To see where the lattice parameter c of Al7CoCu4 (Cmm2) comes to 8.09 Å within 0.02 Å, I varied the pressure and calculated each case with MACE-MPA-0 in MACE 0.3.16. Runs are possible only at 0, 4, 8 and 16 GPa.

I began with 8 GPa, which gave 8.16 Å. The last result was too high, and since pressure usually shortens the lattice parameters, 16 GPa was the sensible next setting. That run gave 8.04 Å. I could not find a setting within the tolerance. The target, 8.09 Å, lies between what I got for 8 GPa and for 16 GPa, which are next to each other in the list. 16 GPa is closer, with 8.04 Å, and linear interpolation suggests the target would be reached near 12.7 GPa.